The question here is at which biaxial strain in the (001) plane the volume per atom of NbGe2 (I4/mmm) reaches 16.18 Å³, within 0.04 Å³. We answer it with r2SCAN calculations in GPAW. We were able to run the calculations at -1.5, -0.75, 0, +0.75 and +1.5 %, and at no other settings.

A first calculation at -0.75 % gives a value of 16.01 Å³.

With the value too low, the choice of the next setting follows from the fact that stretching a crystal usually gives it more volume. Accordingly, 0 % is tried next, and it yields 16.20 Å³.

This is within the tolerance, and the search ends with two runs in total.